We determine the biaxial strain in the (001) plane at which the minimum direct gap of GaAlN2 (P-4m2) reaches 2.69 eV within 0.01 eV, using PBE calculations in Elk 10.4.9. We considered exclusively the values -2, -1, 0, +1 and +2 %.

The first run, at 0 %, gives 2.66 eV.

The value falls short of the target. Since a single run gives no direction, we try +1 % next, obtaining 2.62 eV.

The linear estimate from the last two runs is about -0.7 %. At -1 %, nearest to it, the result is 2.70 eV.

This value is within the tolerance, and the search stops here after three runs.